Zn2SeS (P3m1): biaxial strain in the (0001) plane required for a given mean nearest-neighbour distance

We look for the biaxial strain in the (0001) plane at which Zn2SeS (P3m1) has a mean nearest-neighbour distance of 2.3618 Å, within 0.0010 Å. The runs use r2SCAN in VASP. The set of settings for which results can be obtained is limited to -3.6, -2.4, -1.2 and 0 %.

Starting at -3.6 % gives 2.3417 Å. The current result is too low. It is known that stretching a crystal usually moves its atoms apart. The search therefore moves to -2.4 %, which yields 2.3518 Å. A straight line through the last two runs reaches the target at about -1.2 %. The nearest available setting is -1.2 %, which gives 2.3614 Å. The tolerance is met, so no further run is needed.